Task: find the share of S replaced by Se at which the transverse speed of sound of PbS (rock salt) reaches 1.792 km/s, within 0.009 km/s. Each run calculates the transverse speed of sound with MACE-MPA-0 in MACE. Runs are possible only at 0, 25, 50, 75 and 100 %.

The search starts at 100 % with a result of 1.673 km/s. The first run was made at an end of the range, and its value falls short of the target. This leaves settings on one side only, and 75 %, run next, gives 1.701 km/s. The last step went the right way but not far enough, so the next run is at 50 %, further on. It gives 1.738 km/s. The last two runs give a linear estimate of about 14 %, so the next run is at 25 %, the nearest available setting. It gives 1.792 km/s. This is within the tolerance, so the search ends.